The question is at which strain along [0001] under uniaxial stress the band gap of Al4Ga4AsP7 (P3m1) comes to 1.12 eV, within 0.01 eV. It is settled by PBE+D3 calculations run in GPAW. Relaxation was done separately, with PBEsol, ahead of these calculations. Runs are possible only at -1, -0.5, 0, +0.5 and +1 %.

First run at 0 % gives 1.18 eV.
Too high, with no direction known from one run. Second run at +0.5 %: 1.15 eV.
By a straight line through the last two points, the target lies at about +1.00 %. The run at +1 %, the closest setting available, gives 1.12 eV.
This is within the tolerance, so the search ends.

The runs, in the sequence they were carried out:

| strain (%) | band gap (eV) |
|---|---|
| 0 | 1.18 |
| 0.5 | 1.15 |
| 1 | 1.12 |